The aim is to find the biaxial strain in the (001) plane at which the mean nearest-neighbour distance of CrFe2 (Fmmm) reaches 2.420 Å, within 0.001 Å. This is determined by calculations with PBEsol in VASP. Only the settings -0.5, 0, +0.5 and +1 % can be used for the runs.

The search was started at 0 %, where a value of 2.405 Å was obtained.

As the result is too low and stretching a crystal usually moves its atoms apart, the search was moved accordingly. With +1 %, 2.420 Å was obtained.

This lies within the tolerance, and the search was completed.